# Finding a crystal with the wanted formation energy among crystals of space group Cmmm

Among 10 crystals of space group Cmmm, we want one whose formation energy comes to -2.0158 eV/atom, within 0.0700 eV/atom. Calculations run one candidate at a time with vdW-DF-cx in SIESTA 5.4.2.

Earlier calculations give the mean nearest-neighbour distance of each candidate, listed below.

```json
[
  {"candidate": "TiSnF8", "mean nearest-neighbour distance (Å)": 1.8925},
  {"candidate": "CaZnCu4", "mean nearest-neighbour distance (Å)": 2.5690},
  {"candidate": "Y2ScAlN4", "mean nearest-neighbour distance (Å)": 2.2410},
  {"candidate": "TiVSi2", "mean nearest-neighbour distance (Å)": 2.5227},
  {"candidate": "TiNbSi2", "mean nearest-neighbour distance (Å)": 2.5794},
  {"candidate": "TiTaSi2", "mean nearest-neighbour distance (Å)": 2.5752},
  {"candidate": "GaAgO2", "mean nearest-neighbour distance (Å)": 1.9878},
  {"candidate": "Ta2MoSe8", "mean nearest-neighbour distance (Å)": 2.4540},
  {"candidate": "InWO4", "mean nearest-neighbour distance (Å)": 1.9901},
  {"candidate": "CdCoF4", "mean nearest-neighbour distance (Å)": 2.0677}
]
```

Past results for crystals of space group Cmmm point the way: a larger mean nearest-neighbour distance has mostly come with a higher formation energy, and the choice follows from that.

To start, we calculate TiSnF8 and get -2.9218 eV/atom. That is too low, so a crystal with a larger mean nearest-neighbour distance is next: CdCoF4, whose mean nearest-neighbour distance is 2.0677 Å. It gives -1.9848 eV/atom. That fits the target of -2.0158 eV/atom, so this crystal is the answer.